## Finding the pressure at which SiGe (zinc blende) reaches a given minimum direct gap

Our task is to locate the pressure that brings the minimum direct gap of SiGe (zinc blende) to 2.675 eV, within 0.010 eV, by means of AK13 calculations in VASP. The crystal structures used here had previously been relaxed with r2SCAN. Only the settings 0, 1.5, 3, 4.5 and 6 GPa may be used for runs. Intermediate values are not accessible.

We begin at 0 GPa, which yields 2.483 eV. The first run was placed at one end of the range of settings, and its result came out too low. Only settings on one side are left to try, so the search moves to 1.5 GPa, which gives 2.671 eV. This agrees with the target within the tolerance, and the search concludes.